This entry determines, by PET-MAD-S 1.6 calculations in UPET, the thickness of a film with (10-10) faces at which NbC (NiAs type) attains a surface energy of 2.806 J/m² within 0.002 J/m². For this question I am restricted to runs at 5.4, 10.8, 16.2 and 21.6 Å.

At 5.4 Å the result is 2.719 J/m². I began at an extreme setting, and the value came out too low. That leaves the settings on a single side, and of these I take 16.2 Å next. The result is 2.799 J/m². That moved toward the target without reaching it. I continue in the same direction to 21.6 Å and get 2.805 J/m². The result falls inside the tolerance, and I stop the search at this point.